Search over 13 crystals of space group Pmn2_1 for a band gap of 1.4 eV, to within 0.3 eV. Calculations: HSE06 in VASP, one crystal at a time. Structures were relaxed beforehand with PBEsol.

Known mean atomic mass for all candidates:

| candidate | mean atomic mass (u) |
|---|---|
| AlHO2 | 15.0 |
| LaLu2YO6 | 67.4 |
| TaBiTe4 | 150.1 |
| RuTeSe | 102.5 |
| Ni4SiGe | 55.9 |
| GaHO2 | 25.7 |
| InHO2 | 37.0 |
| CdCu2SiSe4 | 72.9 |
| Sr2Ca2GeSn | 74.5 |
| RuAsP | 69.0 |
| AlCuTe2 | 86.4 |
| SnGeSiC | 57.9 |
| Sn2SeS | 87.1 |

Earlier results for crystals of space group Pmn2_1 show that those with a higher mean atomic mass mostly have a smaller band gap. Used this to choose the next candidate.

Began with InHO2 and got 3.7 eV.

That is above the target. Moved to a higher mean atomic mass with LaLu2YO6, at 67.4 u. Result: 6.4 eV.

Against the rule of thumb, LaLu2YO6 ends up further from the target. Evidently the mean atomic mass alone does not decide it. Continuing the search. Since the last result is too high, tried TaBiTe4 (a higher mean atomic mass, 150.1 u) and got 0.0 eV.

Since the last result is too low, tried RuTeSe (a lower mean atomic mass, 102.5 u) and got 1.2 eV.

Match found: this is the crystal that was looked for. Search closed.